The goal is a density of 6.90 g/cm³ for CdPb3S4 (Pmmm), with a tolerance of 0.01 g/cm³, and the setting we vary is the biaxial strain in the (001) plane. Each run is a revPBE calculation in VASP. We can only run the calculation at a fixed set of settings, namely -1, 0, +1 and +2 %.

The first run, at +2 %, gives 6.65 g/cm³.

The current value is too low. It is known that stretching a crystal usually lowers its density. Following that, the next setting is +1 %, with a result of 6.74 g/cm³.

A straight line through the last two results hits the target at roughly −0.8 %. The nearest setting to that is −1 %, which gives 6.91 g/cm³.

That is within the tolerance, so the search ends here, after three runs.